Finding the strain along [0001] under uniaxial stress that gives ZnS (wurtzite) the wanted band gap

To find the strain along [0001] under uniaxial stress that brings the band gap of ZnS (wurtzite) to 2.095 eV, within a tolerance of 0.005 eV, a sequence of PBE calculations was run with VASP. Calculations are available only at -0.5, 0, +0.5 and +1 %, so the answer has to be drawn from these settings.

The opening run is made at +0.5 % and returns 2.048 eV. The first value undershoots, and to learn which way to proceed a run at −0.5 % is added, which gives 2.105 eV. With the target enclosed by the values at −0.5 % and +0.5 %, a run at the intermediate setting 0 % follows, giving 2.078 eV. The target of 2.095 eV falls between the results for −0.5 % and 0 %, two neighbouring settings, and since neither is within the tolerance, the search concluded without a match. The closest result is that of −0.5 %, at 2.105 eV, while a straight line between the two points meets the target at about −0.31 %.